**Tuning the volume per atom of ZnIn2S4 (spinel) by varying the strain along [111] under uniaxial stress**

The task is to find the strain along [111] under uniaxial stress at which ZnIn2S4 (spinel) has a volume per atom of 21.08 Å³, within 0.02 Å³. The calculations are carried out with PET-OMAD-S in UPET. Calculations are possible at -1.6, -0.8, 0, +0.8 and +1.6 %, but not at any setting in between.

We start at 0 %, which gives 21.16 Å³. The current value is too high, and stretching a crystal usually gives it more volume. This points towards -1.6 %, where the result is 21.00 Å³.

A linear estimate from the last two runs puts the target at about -0.80 %. The nearest setting we can use is -0.8 %, giving 21.08 Å³. The target of 21.08 Å³ is met within the tolerance, and the search ends here.